A target formation energy among crystals of space group Pmc2_1 that contain nitrogen

Which of 8 crystals of space group Pmc2_1 that contain nitrogen has a formation energy of −0.4014 eV/atom, within 0.0500 eV/atom? To find out, we calculate the formation energy with r2SCAN in the unnamed code for one candidate after another.

Earlier calculations provide the mean nearest-neighbour distance for all candidates. They are collected here.

| candidate | mean nearest-neighbour distance (Å) |
|---|---|
| AlBN2 | 1.6579 |
| ScBN2 | 1.7140 |
| HfTiPb2N4 | 2.0589 |
| AlCdNO | 1.9207 |
| GaInAsN | 2.1443 |
| CaAlNO | 1.9393 |
| WMoN2 | 2.1598 |
| ZnAlNO | 1.8634 |

Among crystals of space group Pmc2_1 that contain nitrogen, a larger mean nearest-neighbour distance has mostly gone with a higher formation energy in earlier results. We use this to pick the next candidate.

1. First we calculate ZnAlNO, which gives −1.6945 eV/atom.
2. Since the value falls short of the target, WMoN2 was taken next because of its larger mean nearest-neighbour distance of 2.1598 Å. The result is −0.4037 eV/atom.

This is the crystal we were looking for, and the search ends here.